## Setting the band gap of AlAgSe2 (I-42d) through the pressure

For AlAgSe2 (I-42d), we look for the pressure giving a band gap of 2.418 eV, accepting results within 0.020 eV. The calculations use HSE06@PBE in GPAW 26.7.0. Structural relaxation was carried out separately, using PBE, before the properties were calculated. Runs are possible at 0, 1.5, 3 and 6 GPa and at no other setting.

At 0 GPa, the initial run yields 2.108 eV. With the first run at the limit of the range giving too low a value, the remaining settings all lie on one side of it. Of these, 1.5 GPa is taken next. The result is 2.192 eV.

Drawing a straight line through the two most recent points suggests about 5.5 GPa. The closest setting that can be used is 6 GPa, yielding 2.414 eV. As this falls within the tolerance, the search is complete after three runs.

The following table records each of the runs in turn, from first to last.

```
pressure (GPa)	band gap (eV)
0	2.108
1.5	2.192
6	2.414
```